Sought is the biaxial strain in the (0001) plane at which Na2MgSn (P6_3/mmc) has a mean nearest-neighbour distance of 3.110 Å, within 0.003 Å. Calculations with PBEsol in VASP 6.6.1 are used. The settings available for runs are limited to -3, -1.5, 0, +1.5 and +3 %.

At 0 %, a value of 3.090 Å is obtained. It is known that stretching a crystal usually moves its atoms apart. With the current value too low, +3 % was therefore chosen next, and 3.120 Å was obtained. The linear estimate based on the last two runs is +2.0 %. Taking the nearest available setting, +1.5 %, yields 3.104 Å. The search ends without a match. The results for +1.5 % and +3 %, which are adjacent settings, bracket 3.110 Å, yet both fall outside the tolerance. +1.5 % comes closest, at 3.104 Å. Linear interpolation places the target at roughly +2.1 %.

The runs are summarised in the following table, in order of execution.

```
strain (%)  mean nearest-neighbour distance (Å)
0                                         3.090
3                                         3.120
1.5                                       3.104
```